# A screen of crystals that contain lead by band gap on the k-point mesh

The candidates are 12 crystals that contain lead, and the target is a band gap on the k-point mesh of 4.3 eV, within 0.1 eV. Calculations with PBE+U in VASP treat them one at a time. Gaps under 0.1 eV are given as zero.

The search can draw on the mean atomic mass, which is known for every candidate:

| candidate | mean atomic mass (u) |
|---|---|
| VFePbO5 (C2/m) | 49.25 |
| Ni2SnPbO7 (Ima2) | 50.48 |
| Fe2PbF8 (I422) | 42.81 |
| MnPb2O3F (P4/nmm) | 76.62 |
| MnNiPb2O5 (Ima2) | 67.56 |
| MnPbBiO5 (C2/m) | 68.89 |
| Fe2WPb3O9 (P-3m1) | 70.74 |
| VPbBO5 (P3_1) | 43.62 |
| Gd2Au2Pb (P4/mbm) | 183.13 |
| Eu4Rh7Pb6 (Im-3m) | 151.26 |
| MnPbF4 (I4_1/a) | 56.35 |
| Cr2Pb3O7 (Cmc2_1) | 69.80 |

The choice is guided by earlier results for crystals that contain lead: in these, a higher mean atomic mass mostly comes with a smaller band gap on the k-point mesh. For Gd2Au2Pb, the first candidate, the result is 0.0 eV. The value is too low, which points to a lower mean atomic mass. The next candidate, MnPbF4 at 56.35 u, gives 4.3 eV. This crystal is the one sought, which ends the search after two runs.